This search looked for a crystal among 8 crystals of the Cu3Au type that contain platinum whose volume per atom came to 14.63 Å³ within 0.08 Å³, calculating each candidate in turn with HSE06 in the unnamed code.

The mean atomic mass was already known for every candidate, as listed below.

```
candidate  mean atomic mass (u)
AlPt3                     153.1
Fe3Pt                      90.7
PtRu3                     124.6
Al3Pt                      69.0
CoPt3                     161.0
AgPt3                     173.3
CdPt3                     174.4
Co3Pt                      93.0
```

The choice of candidates followed earlier results for crystals of the Cu3Au type that contain platinum, in which a higher mean atomic mass mostly came with a larger volume per atom. The search started with Co3Pt, for which the result was 12.73 Å³. This was too low, so a crystal with a higher mean atomic mass came next: AgPt3, with 173.3 u. It gave 15.52 Å³. Following a straight line through the two latest results, the target lay at a mean atomic mass of about 147.7 u. AlPt3, at 153.1 u, was the nearest of those left and gave 14.59 Å³. This crystal was the one sought, and no further candidates were examined.